**Band gap of Ca2OsH6 (Fm-3m) as a function of thickness of a film with (111) faces**

At which thickness of a film with (111) faces does the band gap of Ca2OsH6 (Fm-3m) reach 4.390 eV, within 0.007 eV? We answer this with calculations using PBE0@PBE in GPAW 26.7.0. The structures used here are not relaxed with the same method. They were relaxed earlier with PBEsol. Only the following settings can be used in a run: 4.1, 8.3, 12.4 and 16.5 Å.

The first setting tried is 16.5 Å, which gives 4.527 eV.

The result of the first run, made at the edge of the range of settings, was above the target. This leaves settings on one side only. Of these, 12.4 Å is run next, with the result 4.521 eV.

The target is not yet reached, but the direction is correct. The next setting is 4.1 Å, which gives 4.389 eV.

The value is close enough to the target of 4.390 eV, so no further run is needed.